## NiSi (Pmmn): volume per atom against biaxial strain in the (001) plane

This search varies the biaxial strain in the (001) plane for NiSi (Pmmn). The target is a volume per atom of 11.897 Å³, give or take 0.030 Å³. The calculations use PBE in VASP 6.6.1. The runs are limited to 0, +1.2, +2.4 and +3.6 %.

First run: at 0 %, the value is 11.708 Å³. So far the result is too low. Since stretching a crystal usually gives it more volume, the next run uses +2.4 %. The result is 12.132 Å³. A linear estimate from the last two runs points to about +1.1 %. We run at +1.2 %, the closest setting available. The result is 11.916 Å³. This result meets the target. The search stops after three runs.

The runs appear below in the order in which they were carried out.

| strain (%) | volume per atom (Å³) |
|---|---|
| 0 | 11.708 |
| 2.4 | 12.132 |
| 1.2 | 11.916 |